Using SCAN in VASP, the band gap is calculated for one candidate after another, in order to find which of 9 crystals of four elements reaches 2.142 eV within 0.090 eV. All calculations use crystal structures that had previously been relaxed with r2SCAN. The following table gives the mean atomic mass of all candidates, as known beforehand.

```
candidate,mean atomic mass (u)
Sn8Pb2Te5Se5 (Cm),119.8
KHf2AlO6 (P4/mmm),51.9
Ti2Ta2VC5 (R-3m),56.9
CaTi2PbO6 (P4/mmm),43.9
Al3NiPtMo (Amm2),71.8
CaHgBiF (P4/nmm),117.2
Al2In4Sb3As3 (Cm),91.9
Li2TaNbO6 (C2),38.4
HfTa2VO8 (C222),59.9
```

The choice is guided by earlier results for crystals of four elements: where the mean atomic mass is higher, the band gap mostly takes a smaller value.

1. The first crystal calculated is Ti2Ta2VC5, with a result of 0.000 eV.
2. As the value falls short of the target, the next candidate should have a lower mean atomic mass. This is Li2TaNbO6, at 38.4 u, which gives 4.127 eV.
3. A straight line through the last two results puts the target at a mean atomic mass of about 47.3 u. Of the crystals left, CaTi2PbO6 comes nearest, with 43.9 u. It gives 1.968 eV.

The search therefore ends without a match. On the evidence of the results so far and the rule that guided the search, the wanted crystal should have a mean atomic mass between 38.4 u and 43.9 u, yet none of the untried candidates falls within that interval. The closest value obtained was that of CaTi2PbO6, at 1.968 eV.